### A target work function in films with (11-20) faces that contain nitrogen

Out of 10 films with (11-20) faces that contain nitrogen, we want the one with a work function of 3.4 eV, give or take 0.1 eV. Each candidate gets its own PBEsol run in VASP. The table below shows the mean nearest-neighbour distance for each candidate. We have these from earlier calculations.

| candidate | crystal structure | film | mean nearest-neighbour distance (Å) |
|---|---|---|---|
| NbMoN2(11-20) | P-6m2 | 5.9 Å | 2.065 |
| Zr2Hf2CN3(11-20) | P-3m1 | 6.3 Å | 2.138 |
| WN(11-20) | WC type | 7.1 Å | 2.124 |
| Hf2CN(11-20) | R-3m | 4.8 Å | 2.213 |
| Zr2CN(11-20) | R-3m | 4.9 Å | 2.236 |
| B3PN2(11-20) | P3m1 | 4.1 Å | 1.564 |
| TiWN2(11-20) | P-6m2 | 5.7 Å | 2.042 |
| ZrTiN2(11-20) | R-3m | 4.7 Å | 2.102 |
| VWCN(11-20) | R3m | 7.5 Å | 1.947 |
| Sr4Ca6N5(11-20) | – | 9 Å, Sr at the surface | 2.311 |

Earlier results on films with (11-20) faces that contain nitrogen tell us something. Mean nearest-neighbour distances and work functions mostly move in opposite directions there. A larger mean nearest-neighbour distance points to a smaller work function. That guides the search. Let's begin with TiWN2(11-20). We get 4.3 eV. Too high. So next we want a larger mean nearest-neighbour distance. That's Zr2CN(11-20), at 2.236 Å. It gives 3.4 eV. That matches 3.4 eV. This is the one. It took two runs.